## Target volume per atom of Si6SnC7 (R3m) reached through the strain along [0001] under uniaxial stress

The strain along [0001] under uniaxial stress at which the volume per atom of Si6SnC7 (R3m) reaches 10.860 Å³, within 0.009 Å³, is sought by calculations with PET-MAD-S 1.6+D3(BJ) in UPET 0.3.1. No settings other than -2.25, -1.5, -0.75 and 0 % were considered in the runs.

The first calculation, at 0 %, results in 11.045 Å³. The result is too high, and stretching a crystal usually gives it more volume. The next setting is therefore −0.75 %, for which 10.982 Å³ is obtained. A linear estimate from the last two runs places the target at about −2.20 %, so the nearest available setting, −2.25 %, is used. It gives 10.857 Å³. With this, the tolerance is satisfied. In total, three runs were made.